Among 9 single layers, a crystal with an in-plane Young's modulus of 53 N/m (tolerance 3 N/m) is sought. Each candidate is calculated separately with SevenNet-0 in SevenNet.

Earlier calculations give the following values of mean nearest-neighbour distance for the candidates.

```
candidate  mean nearest-neighbour distance (Å)
NbO2                                    2.1035
SnSeS                                   2.6428
NbS2                                    2.4935
AlN                                     1.7992
CrClO                                   2.1418
GeSn3C4                                 2.0045
NbSe2                                   2.6253
GaSe                                    2.4829
NbTe2                                   2.8108
```

Earlier results for single layers show that those with a larger mean nearest-neighbour distance mostly have a lower in-plane Young's modulus. This guides the choice of candidates.

Run 1, NbS2: 73 N/m. The value is too high. SnSeS, with its larger mean nearest-neighbour distance of 2.6428 Å, is calculated next and yields 39 N/m. Linear estimate: target at mean nearest-neighbour distance ≈ 2.5813 Å. Nearest remaining candidate: NbSe2, mean nearest-neighbour distance 2.6253 Å. Result: 54 N/m. With 54 N/m, NbSe2 fulfils the condition, and the search ends after three runs.